Target: a density of 1.780 g/cm³ ± 0.007 g/cm³ for CaLi4N2 (I4_1/amd). Runs with PBEsol in VASP vary the biaxial strain in the (001) plane until the target is met. Runs are possible only at -2.4, -1.2, 0, +1.2 and +2.4 %.

At 0 %, the first result is 1.800 g/cm³. Because stretching a crystal usually lowers its density, a value that is too high calls for a step toward +1.2 %. That run yields 1.767 g/cm³. 0 % and +1.2 % sit next to each other in the list of settings. Their results enclose 1.780 g/cm³, but each misses it by more than the tolerance. The search stops here with +1.2 % as the closest, at 1.767 g/cm³. A straight line between the two points crosses the target near +0.7 %.